## Locating a crystal with a chosen minimum direct gap among crystals of three elements

Among 10 crystals of three elements, we look for one with a minimum direct gap of 3.098 eV, within 0.100 eV, calculating the minimum direct gap with RPBE in the unnamed code for one candidate at a time. Earlier calculations give the mean nearest-neighbour distance for every candidate, as summarised in the following table.

| candidate | structure | mean nearest-neighbour distance (Å) |
|---|---|---|
| BaTiO3 | R3m | 2.048 |
| Cd4SeS3 | P3m1 | 2.614 |
| SiGeO4 | Cmmm | 1.836 |
| SnSiO4 | Cmmm | 1.867 |
| Zn4SeS3 | P3m1 | 2.399 |
| GaAlP2 | P3m1 | 2.400 |
| GaAlAs2 | P3m1 | 2.503 |
| Li8Se3O | Pm-3m | 2.369 |
| CaSO4 | F-43m | 1.618 |
| Li8S3O | Pm-3m | 2.301 |

Among crystals of three elements, a larger mean nearest-neighbour distance has mostly gone together with a smaller minimum direct gap in earlier results. This trend guides which candidate we try next. Calculating CaSO4 first, we find a minimum direct gap of 4.766 eV. The value lies above the target, so we move to BaTiO3, whose larger mean nearest-neighbour distance of 2.048 Å should help. It gives 3.397 eV. This is too high, so we turn to a crystal with a larger mean nearest-neighbour distance: Li8Se3O, whose mean nearest-neighbour distance is 2.369 Å. It gives 2.530 eV. The value lies below the target, so we move to Li8S3O, whose smaller mean nearest-neighbour distance of 2.301 Å should help. It gives 3.130 eV. This meets the target of 3.098 eV within the tolerance, so the search ends with this crystal.